Find the biaxial strain in the (0001) plane that brings the density of TaN (WC type) to 14.58 g/cm³ within 0.02 g/cm³. Calculations use SevenNet-0 in SevenNet 0.13.0. Restrict the search to 0, +0.5, +1 and +1.5 %, since these are the only settings at which runs can be carried out.

Starting at +1.5 %, the calculation gives 14.48 g/cm³.

At present the value is too low. It is known that stretching a crystal usually lowers its density, so the search moves to +1 %. This gives 14.58 g/cm³. This falls within the tolerance, which ends the search.